Picking a crystal by its elastic constant C44 from crystals that contain cobalt

Our task is to find, among 14 crystals that contain cobalt, a crystal whose elastic constant C44 is 86.0 GPa, within 3.0 GPa. We use MACE-MPA-0 in MACE 0.3.16 and calculate one candidate after another.

From earlier calculations we already know the volume per atom of each candidate. Here they are:

| candidate | structure | volume per atom (Å³) |
|---|---|---|
| GaCo6PdN2 | P4/mmm | 10.5 |
| ZnCo3C | Pm-3m | 10.4 |
| Fe2Co3Pt3 | R3m | 13.4 |
| LaGa5Co | P4/mmm | 18.9 |
| Co2NiSn | F-43m | 13.1 |
| InCo4AuSe8 | F-43m | 20.1 |
| CoPd2IrGe2 | P4/nmm | 15.1 |
| VCo2MoP4 | P-6m2 | 12.6 |
| Zn4CdCoAu2 | R-3m | 15.5 |
| CoAg3 | R-3m | 16.4 |
| Nb2Al3Co3 | P-4m2 | 13.8 |
| Ta2NbCo9 | R3m | 12.2 |
| MnCoPd6 | P4/mmm | 15.0 |
| Co3Pd3PtW | P-4m2 | 13.7 |

Earlier results for crystals that contain cobalt show that those with a larger volume per atom mostly have a lower elastic constant C44. We use this to guide our choice.

1. We start with CoAg3. Its elastic constant C44 comes out as 23.2 GPa.
2. Too low. So we look for a smaller volume per atom and choose Ta2NbCo9, at 12.2 Å³. Its result is 86.2 GPa.

So this is the crystal we were looking for, and the search stops here after two runs.